I wanted to know at which biaxial strain in the (001) plane the volume per atom of AlPt3 (Cu3Au type) would come to 14.419 Å³, within 0.020 Å³. This was worked out with MEAM calculations in LAMMPS. We were able to run the calculations at -1.6, -0.8, 0, +0.8 and +1.6 % and at no other settings.

A first run was made at +1.6 %. It gave 14.627 Å³. At this point the value was too high. From physics, stretching a crystal usually gives it more volume. Following this, +0.8 % was run next and gave 14.557 Å³.

A linear estimate based on the last two runs gave about -0.78 %. The run at the nearest available setting, -0.8 %, gave 14.406 Å³. This was within the tolerance of the target, so the search ended.